### Strain along [11-20] under uniaxial stress needed to reach a target density for AlGaPN (P3m1)

At which strain along [11-20] under uniaxial stress does the density of AlGaPN (P3m1) reach 3.81 g/cm³, within 0.01 g/cm³? Calculations with PBEsol in VASP answer this. Sampling is restricted to -2.4, -1.2, 0, +1.2 and +2.4 %, with nothing in between.

The search begins at −2.4 %, with a result of 3.85 g/cm³. It is known that stretching a crystal usually lowers its density. With the current value too high, that points to 0 %, and the run there gives 3.81 g/cm³. This falls within the tolerance, so the search for 3.81 g/cm³ ends with two runs.